Here the question is which of 12 crystals of space group Fmmm reaches a Fermi velocity of 7.506 ×10⁵ m/s within 0.100 ×10⁵ m/s, answered by calculating one candidate at a time with PBE in SIESTA. For each candidate, the known mean atomic mass is given in the following table.

| candidate | mean atomic mass (u) |
|---|---|
| NbW2 | 153.5 |
| Fe2Co | 56.9 |
| MnFe2 | 55.5 |
| TiMo2 | 79.9 |
| WMo2 | 125.2 |
| Ta2Mo | 152.6 |
| NbMo2 | 94.9 |
| TaMo2 | 124.3 |
| TaW2 | 182.9 |
| W2Mo | 154.5 |
| AgW2 | 158.5 |
| TiW2 | 138.5 |

The choice of candidates was guided by earlier results for crystals of space group Fmmm, in which those with a higher mean atomic mass mostly show a higher Fermi velocity.

Calculation starts with Ta2Mo, which gives 5.624 ×10⁵ m/s.

Since the value is below the target, the next choice is AgW2, whose mean atomic mass is higher at 158.5 u. The result is 4.983 ×10⁵ m/s.

This step, to AgW2, took the result away from the target despite the rule of thumb, and the mean atomic mass is therefore not all that matters. Since the value falls short, a candidate with a higher mean atomic mass comes next. That is TaW2 (182.9 u), which gives 7.567 ×10⁵ m/s.

The search thus ends with this crystal, which meets the target within the tolerance.